Goal: find the biaxial strain in the (110) plane at which the Fermi velocity of MnPt (P4/mmm) equals 4.867 ×10⁵ m/s to within 0.005 ×10⁵ m/s. Method: PBEsol calculations in VASP. For this question, the set of allowed settings is fixed: -1, -0.5, 0, +0.5 and +1 %.

The first setting tried is -0.5 %, which gives 4.899 ×10⁵ m/s. The result is too high, and one point does not give a direction. A second run at +0.5 % gives 4.958 ×10⁵ m/s. The linear estimate from the last two runs is about -1.04 %. At -1 %, the nearest available setting, the result is 4.868 ×10⁵ m/s. This lies within the tolerance around the target, and the search is complete after three runs.